## Selection of crystals of space group Pca2_1 by maximum zone-centre phonon frequency without LO shift

This memo describes a search among 9 crystals of space group Pca2_1 for one with a maximum zone-centre phonon frequency without LO shift of 698.83 cm⁻¹, within 20.00 cm⁻¹. Candidates are calculated one by one with PBEsol in VASP.

Earlier calculations provide the mean nearest-neighbour distance for each candidate. These values are given in the following table.

| candidate | mean nearest-neighbour distance (Å) |
|---|---|
| ZrSe2 | 2.634 |
| IrSbTe | 2.646 |
| IrSbS | 2.441 |
| ZrS2 | 2.515 |
| HfO2 | 2.054 |
| HfSe2 | 2.619 |
| HfS2 | 2.500 |
| ZrO2 | 2.068 |
| IrSbSe | 2.547 |

Within crystals of space group Pca2_1, earlier results show a lower maximum zone-centre phonon frequency without LO shift for most of those with a larger mean nearest-neighbour distance. This serves as a guide in choosing among the candidates.

The search begins with IrSbS. Its maximum zone-centre phonon frequency without LO shift is calculated as 362.19 cm⁻¹. To raise the result, the next crystal has a smaller mean nearest-neighbour distance: HfO2, at 2.054 Å. Its calculation gives 736.33 cm⁻¹. Using a linear estimate from the last two results, the target corresponds to a mean nearest-neighbour distance of about 2.093 Å. ZrO2 is closest with 2.068 Å, and its calculation yields 711.89 cm⁻¹. The search is therefore complete, with this crystal as the result after three runs.